The target is a volume per atom of 26.648 Å³ for InP (zinc blende), within 0.020 Å³. The setting to vary is strain along [111] under uniaxial stress. Each run uses GFN1-xTB in tblite. The settings at which a calculation may be performed are restricted to -2, -1, 0, +1 and +2 %.

At -1 %, the first run yields 26.550 Å³. So far the result was too low. It is known that stretching a crystal usually gives it more volume. That pointed to +1 % as the next setting. The run gave 26.771 Å³.

A linear estimate from the last two runs points to about -0.1 %. The run at 0 % is the nearest possible. Its value is 26.662 Å³. The value is close enough to the target. No further runs are needed.